We look for a crystal with a formation energy of -3.01 eV/atom, within 0.10 eV/atom, among 10 crystals that contain barium. Candidates are calculated one at a time with LDA, using GPAW 26.7.0. The table below lists the volume per atom of every candidate, taken from earlier calculations.

| candidate | structure | volume per atom (Å³) |
|---|---|---|
| Ba2HfTiO6 | P4/mmm | 13.158 |
| BaAuAs | P-6m2 | 26.091 |
| BaSrTiSnO6 | F-43m | 12.570 |
| BaSrZr2O6 | P4/mmm | 13.898 |
| BaSrTi2O6 | P4/mmm | 11.904 |
| Ba2SbAsS6 | Fm-3m | 23.427 |
| BaMo2PbO8 | I-4 | 14.812 |
| BaWO4 | I4_1/a | 15.787 |
| BaZr2PbO6 | P4/mmm | 13.960 |
| BaCaTi2O6 | P4/mmm | 11.669 |

Earlier results for crystals that contain barium show that those with a larger volume per atom mostly have a higher formation energy. This guides the choice of candidates.

Starting with Ba2HfTiO6, the calculated formation energy is -3.59 eV/atom.

The result is below the target. We therefore move to a crystal with a larger volume per atom, namely BaWO4 (15.787 Å³), which gives -2.98 eV/atom.

With -2.98 eV/atom, BaWO4 meets the target of -3.01 eV/atom. This took two runs.